The task is to find the strain along [001] under uniaxial stress at which ReO3 (ReO3 type) has a density of 7.15 g/cm³, within 0.01 g/cm³. Each trial is a PBEsol calculation in VASP. It should be borne in mind that the computations are limited to -1, 0, +1 and +2 %.

The first run, at 0 %, gives 7.27 g/cm³. Our value is too high at this stage. Since stretching a crystal usually lowers its density, the next setting to try is +1 %, and it gives 7.21 g/cm³.

The straight line through the last pair of points crosses the target at about +2.0 %, so the next run is at +2 %, the nearest setting. It yields 7.15 g/cm³. That result is close enough to the target of 7.15 g/cm³, and the search ends after three runs.